### Selecting from crystals that contain lead by minimum direct gap

This section searches 16 crystals that contain lead for one with a minimum direct gap of 3.5 eV, within 0.1 eV, calculating one candidate at a time with PBE in SIESTA.

Earlier calculations give the following values of formation energy for the candidates.

```
candidate            formation energy (eV/atom)
SrHf2PbO6 (P4mm)                         -3.022
Ba2Hf3PbO9 (P4/mmm)                      -3.181
HfAl2PbO6 (P-3m1)                        -2.610
ZrTiPb2O6 (R3m)                          -2.532
ZrTi2Pb3O9 (Cmm2)                        -2.444
Pb2SeS (R-3m)                            -0.633
SrZrSnPbO6 (P4/mmm)                      -2.412
ZnPbTeSe (P3m1)                          -0.354
ZnHgPb6Se8 (P2/m)                        -0.526
PbS2O5 (P2_1/c)                          -1.090
PbZrO3 (P4mm)                            -2.610
HgPbTeSe (Pmm2)                          -0.286
HgPb3Te4 (R3m)                           -0.246
Sc2PbSe4 (Pnma)                          -1.440
Zr3SnPb2O9 (P4/mmm)                      -2.454
ZrSnPb2O6 (Pmm2)                         -2.017
```

Since earlier results for crystals that contain lead show a smaller minimum direct gap mostly where the formation energy is higher, the candidates are chosen with this in mind.

1. Starting with ZrTi2Pb3O9, the calculation gives 2.9 eV.
2. Too low. Moving to a lower formation energy, the next choice is Ba2Hf3PbO9 (-3.181 eV/atom), which yields 3.4 eV.

Since the result falls within the tolerance of the target, this crystal is the answer and the search ends.